Among 9 crystals that contain lanthanum, one with a Debye temperature of 92.63 K, within 10.00 K, is wanted. Calculations with CHGNet 0.3.0 in the chgnet package treat one candidate at a time.

The candidates and their known mean atomic masses appear in the table.

```json
[
  {"candidate": "LaAl2", "structure": "cubic Laves", "mean atomic mass (u)": 64},
  {"candidate": "LaP", "structure": "rock salt", "mean atomic mass (u)": 85},
  {"candidate": "LaBi", "structure": "rock salt", "mean atomic mass (u)": 174},
  {"candidate": "LaAs", "structure": "rock salt", "mean atomic mass (u)": 107},
  {"candidate": "LaSb", "structure": "rock salt", "mean atomic mass (u)": 130},
  {"candidate": "La2NiSnO6", "structure": "P2_1/c", "mean atomic mass (u)": 55},
  {"candidate": "La2ScFeO6", "structure": "P4/mmm", "mean atomic mass (u)": 47},
  {"candidate": "LaN", "structure": "rock salt", "mean atomic mass (u)": 76},
  {"candidate": "LaLu2FeO6", "structure": "Amm2", "mean atomic mass (u)": 64}
]
```

Among crystals that contain lanthanum, a higher mean atomic mass has in earlier results mostly gone together with a lower Debye temperature. The search draws on this tendency.

The first candidate is LaAs. Its Debye temperature comes out as 149.87 K.

Since the value is too high, the next candidate should have a higher mean atomic mass. For LaSb (130 u), the result is 91.42 K.

This meets the target of 92.63 K within the tolerance. The crystal sought has been found after two runs.